The task is to find the share of Nb replaced by Ta at which Hf2Nb3CN4 (Cm) has a density of 11.39 g/cm³, within 0.20 g/cm³. The runs use PET-OMat-S in UPET. The set of possible settings is fixed. It consists of 0, 33.3, 66.7 and 100 %.

The first run is at 100 %. It gives 14.22 g/cm³.

A value that is too high at an end setting leaves one direction open. The search takes that direction. 66.7 % gives 12.84 g/cm³.

From the last two runs, a straight line puts the target at about 32 %. At 33.3 % the value is 11.49 g/cm³.

The result is close enough to the target 11.39 g/cm³. No further run is needed.